**Crystals of space group C2: selection by shear modulus**

Which of 12 crystals of space group C2 has a shear modulus of 31 GPa, within 5 GPa? To answer this, the shear modulus is calculated for one candidate at a time with PET-MAD-S 1.6 in UPET 0.3.1. Earlier calculations give the mean nearest-neighbour distance of each candidate, as listed below.

```
candidate       mean nearest-neighbour distance (Å)
ScAlGa2In4N8                                 1.9943
Nb4AsN3                                      2.2771
Cd2Sn2Bi3Sb                                  2.8606
B5As2P3                                      1.9847
Mg10AlTl                                     3.0960
Al3Ga2InSb4P2                                2.5490
Zn3CuSiSn3P8                                 2.3462
AlInHgTe2S2                                  2.4562
Ga4P3F3                                      2.0558
Ga3In2As3N2                                  2.1630
Cu3AgHg2Sn2Te8                               2.6536
SiGe3Sn2N8                                   1.8353
```

Previous results show a trend within crystals of space group C2: a larger mean nearest-neighbour distance mostly goes with a lower shear modulus. The search uses this to choose.

Calculation begins with Ga3In2As3N2, which gives 47 GPa. The value is above the target. Moving to a larger mean nearest-neighbour distance, the search turns to Nb4AsN3 (2.2771 Å), which gives 139 GPa. Contrary to the rule of thumb, Nb4AsN3 gives a value further from the target, which shows that the mean nearest-neighbour distance is not the only factor. Further candidates are calculated. Since the result exceeds the target, the next candidate is Mg10AlTl, with a larger mean nearest-neighbour distance of 3.0960 Å. Its result is 19 GPa. This is too low, so a crystal with a smaller mean nearest-neighbour distance comes next: Cd2Sn2Bi3Sb, whose mean nearest-neighbour distance is 2.8606 Å. It gives 16 GPa. The result for Cd2Sn2Bi3Sb moved away from the target, against the rule of thumb, so the mean nearest-neighbour distance is not all that determines the outcome. The search continues. Since the result falls short of the target, the next candidate is Cu3AgHg2Sn2Te8, with a smaller mean nearest-neighbour distance of 2.6536 Å. Its result is 16 GPa. Because the last result is too low, Al3Ga2InSb4P2 is chosen next for its smaller mean nearest-neighbour distance, 2.5490 Å. It yields 32 GPa. That crystal meets the target of 31 GPa, and the search stops here.